The task is to find the pressure at which PH20C20S12O4F6 (P-1) has a volume per atom of 9.666 Å³, to within 0.100 Å³. Calculations with rVV10, performed in Quantum ESPRESSO 7.5, provide the answer. The setup permits calculations at 0, 1.5, 3 and 6 GPa, and no other values can be chosen.

Starting at 0 GPa, the value comes out as 11.672 Å³. Because the current value is too high and pressure lowers the volume per atom, the setting is moved accordingly. The run at 3 GPa gives 10.318 Å³. The value moved toward the target without reaching it. Continuing in the same direction, 6 GPa gives 9.616 Å³. Since this is within the tolerance, the search is complete. Exactly 9.666 Å³ would be expected at about 5.79 GPa, by interpolation between the runs.